# Finding the share of Ge replaced by Si that gives Ge3Sn3N8 (Imm2) a set effective electron mass

The question is which share of Ge replaced by Si brings the effective electron mass of Ge3Sn3N8 (Imm2) to 0.276 mₑ, within 0.004 mₑ. Each run uses HSE06 in the unnamed code. The search is limited to runs at 0, 33.3, 66.7 and 100 %.

The first run, at 0 %, gives 0.170 mₑ.

The first run sat at the edge of the settings and fell short. Only one side is left to try. 33.3 % comes next and yields 0.196 mₑ.

The last step went the right way but not far enough. At 66.7 %, further on, the result is 0.277 mₑ.

The result lies within tolerance, and the search is complete after three runs.

By interpolation, about 66.3 % would give exactly 0.276 mₑ.